# Point defects in crystals that contain gallium with a prescribed defect formation energy

Task: find, among 11 point defects in crystals that contain gallium, a crystal whose defect formation energy is 2.68 eV (tolerance 0.10 eV). Method: PBEsol, program: GPAW 26.7.0, one candidate per run.

Earlier calculations give the maximum shift of a host atom for each candidate, as listed below.

| candidate | crystal structure | defect | max. shift of a host atom (Å) |
|---|---|---|---|
| GaAlAs2 | P3m1 | As vacancy (site 1 of 6), cell of 47 atoms | 0.617 |
| Ti2AlGa | Cmmm | Al vacancy, +0.75% biaxial strain in the (100) plane, cell of 31 atoms | 0.049 |
| Al3Ga2 | Immm | Al-on-Ga antisite, cell of 35 atoms | 0.021 |
| Al2GaAs3 | Cc | Al-on-Ga antisite, cell of 36 atoms | 0.007 |
| Ga2CuAgSe4 | I-4 | Ag vacancy, cell of 31 atoms | 0.230 |
| GaCuSeS | I2_12_12_1 | Ga-on-S antisite, cell of 32 atoms | 0.406 |
| GaIn2Se4 | – | Se vacancy (next to 1 Ga), sheet, cell of 27 atoms | 1.378 |
| Ga2InAu2 | P6_3/mmc | Ga-on-In antisite, cell of 30 atoms | 0.094 |
| Al5Ga3Te4Se4 | – | Al-on-Ga antisite (next to 1 Al and 3 Se), sheet, cell of 32 atoms | 0.070 |
| LaLu2Ga4In5 | Pmm2 | La-on-In antisite (site 5 of 5), cell of 24 atoms | 0.307 |
| Nb3Ga2 | P4/mbm | Nb vacancy (4-fold site), cell of 29 atoms | 0.139 |

In earlier results for point defects in crystals that contain gallium, the maximum shift of a host atom and the defect formation energy mostly rise together: a larger maximum shift of a host atom, a higher defect formation energy. This trend guides the search among the candidates.

The search begins with the La-on-In antisite in LaLu2Ga4In5, which gives 0.72 eV. The last result is too low, so the next candidate has a larger maximum shift of a host atom: the As vacancy in GaAlAs2, with 0.617 Å. It gives 3.55 eV. From the last two results, a straight line places the target near a maximum shift of a host atom of 0.522 Å. Nearest among those left: the Ga-on-S antisite in GaCuSeS (0.406 Å). Result: 2.61 eV. This crystal meets the target 2.68 eV within the tolerance, so it is the one sought. The search ends after three runs.